### Which biaxial strain in the (0001) plane gives the target mean nearest-neighbour distance for HfSn3Se8 (P-3m1)

I searched for the biaxial strain in the (0001) plane that gave HfSn3Se8 (P-3m1) a mean nearest-neighbour distance of 2.679 Å within 0.002 Å, calculating each setting with PBE+D3(BJ) in VASP 6.6.1. The calculations could only be run at -3.6, -2.4, -1.2 and 0 %.

The starting point was 0 %, and the run there gave 2.700 Å. The result so far was too high, and stretching a crystal usually moves its atoms apart. That pointed to -1.2 % as the next setting, which gave 2.690 Å. A straight line through the last two runs reached the target at about -2.5 %. The nearest available setting was -2.4 %, which gave 2.680 Å. Since that was close enough to 2.679 Å, no further runs were needed.